### Finding the biaxial strain in the (001) plane that gives Fe2Ni5Pd4Pt (Pm) a chosen density

The question here is which biaxial strain in the (001) plane brings the density of Fe2Ni5Pd4Pt (Pm) to 10.685 g/cm³ within 0.010 g/cm³. It is answered with MACE-MPA-0 calculations in MACE. At settings other than 0, +0.75, +1.5 and +2.25 %, no runs could be done.

The first run, at 0 %, gives 10.764 g/cm³. Up to this point the value was too high. It is known that stretching a crystal usually lowers its density, so the search moved to +1.5 % and obtained 10.588 g/cm³. A linear estimate from the last two runs puts the target at about +0.67 %, so the next run is at +0.75 %, the nearest setting available. It gives 10.679 g/cm³. This is within the tolerance, so the search ended after three runs.